# Which of the crystals of the Cu3Au type has the wanted Young's modulus

The target is a Young's modulus of 102.70 GPa, within 20.00 GPa. There are 11 crystals of the Cu3Au type to choose from. Each is calculated in turn with r2SCAN+rVV10 in the unnamed code. The table below shows the volume per atom for each candidate. The values come from earlier calculations.

```
candidate	volume per atom (Å³)
AgAu3	17.09
FeCo3	10.95
HfIr3	15.17
TaIr3	14.69
Co3W	11.23
Mg3Cd	21.34
LuMg3	24.03
Mg3Al	20.59
FeIr3	13.70
Ag3Au	16.95
NbIr3	14.70
```

We choose candidates using a trend in earlier results for crystals of the Cu3Au type. In these, the Young's modulus is mostly lower when the volume per atom is larger.

We start with NbIr3, which gives 562.80 GPa. Since the value is too high, we move to a larger volume per atom. The candidate is LuMg3 (24.03 Å³), which gives 39.13 GPa. A linear estimate from the last two results gives a volume per atom of about 22.90 Å³. The closest remaining candidate is Mg3Cd, at 21.34 Å³. It gives 47.67 GPa. The result is below the target. The next choice is AgAu3, with a smaller volume per atom of 17.09 Å³. It gives 77.86 GPa. The value falls short of the target. Ag3Au, whose volume per atom is smaller at 16.95 Å³, is calculated next. It gives 92.42 GPa. This is the crystal we were looking for. No more candidates are needed.